At which biaxial strain in the (0001) plane does the density of CoNiCu2 (P3m1) come to 9.13 g/cm³, within 0.02 g/cm³? We answer this with EAM calculations in LAMMPS. Runs are available at -2.4, -1.6, -0.8 and 0 % and at no other setting.

We start at 0 % and obtain 8.82 g/cm³. It is known that stretching a crystal usually lowers its density. As the present result is too low, the search continues with -1.6 % and finds 9.03 g/cm³. Drawing a straight line through the last two results places the target near -2.36 %. We take -2.4 %, the nearest setting we can use, and obtain 9.14 g/cm³. That meets the target of 9.13 g/cm³ within the tolerance, and the search stops after three runs.